# Finding a wanted substitution energy among copper-doped crystals

The task is to find, among 12 copper-doped crystals, one with a substitution energy of 9.630 eV, to within 0.200 eV. Each candidate needs its own PBEsol calculation in the unnamed plane-wave code. For each candidate we already know the distance to the site's neighbours from previous calculations, as the table shows.

\begin{tabular}{lrrr}
\hline
candidate & crystal structure & defect & mean distance to neighbours (Å) \\
\hline
MnFe2NiB2 & Fmm2 & Cu-doped, cell of 36 atoms & 2.478 \\
CdHg4Te5 & I-4m2 & Cu-doped, cell of 30 atoms & 2.551 \\
Co3NiSi4 & R3 & Cu-doped, cell of 32 atoms & 2.539 \\
MgSc & CsCl type & Cu-doped, cell of 32 atoms & 2.899 \\
CoSe & NiAs type & Cu-doped, cell of 36 atoms & 2.501 \\
AuPt & WC type & Cu-doped, cell of 36 atoms & 2.783 \\
In2O3 & R-3c & Cu-doped, cell of 30 atoms & 2.056 \\
ZrNi2Si2 & I4/mmm & Cu-doped, cell of 25 atoms & 2.295 \\
LiCo2O4 & Imma & Cu-doped, cell of 28 atoms & 1.979 \\
ThNi2B2C & I4/mmm & Cu-doped, cell of 30 atoms & 2.143 \\
PtSi & Pnma & Cu-doped, cell of 32 atoms & 2.617 \\
SrTiO3 & I4/mcm & Cu-doped, cell of 40 atoms & 1.943 \\
\hline
\end{tabular}

Past results for copper-doped crystals guide the search. In these crystals a larger distance to the site's neighbours mostly means a lower substitution energy.

For Cu-doped In2O3, the first candidate, you obtain 3.832 eV. To raise the value, you take Cu-doped SrTiO3, with a smaller distance to the site's neighbours (1.943 Å), and obtain 9.601 eV. That matches the target of 9.630 eV, and the search ends after two runs.